Using HSEsol in the unnamed code, the biaxial strain in the (10-10) plane is varied until the minimum direct gap of ScInO3 (R3c) lies within 0.005 eV of 4.381 eV. Structures used here come from an earlier relaxation with PBEsol. Only the settings -1, -0.5, 0, +0.5 and +1 % were available for the runs.

At 0 %, the first run yields 4.338 eV. Since the value is below the target and a single run gives no direction, a second run follows at −0.5 %, giving 4.367 eV. Moving in the right direction but falling short, the search continues at −1 %, which gives 4.392 eV. The search ends without a match. Settings −1 % and −0.5 % are neighbours and their results bracket 4.381 eV, yet both fall outside the tolerance. Of the two, −1 % comes closest at 4.392 eV. Linear interpolation puts the target at about −0.78 %.